At which share of S replaced by Se does TaS2 (single layer) reach a work function of 5.592 eV, within 0.020 eV? PBEsol calculations in GPAW answer this. The search is restricted to the settings 0, 25, 62.5, 75 and 100 %.

Start at 0 %, which gives 5.976 eV. Since the first run, at an end setting, already gave a value that is too high, only one side is left. Next: 25 %, giving 5.818 eV.

A linear estimate puts the target at about 61 %, so 62.5 % is next and gives 5.599 eV. The result is close enough to 5.592 eV, so the search is complete after three runs.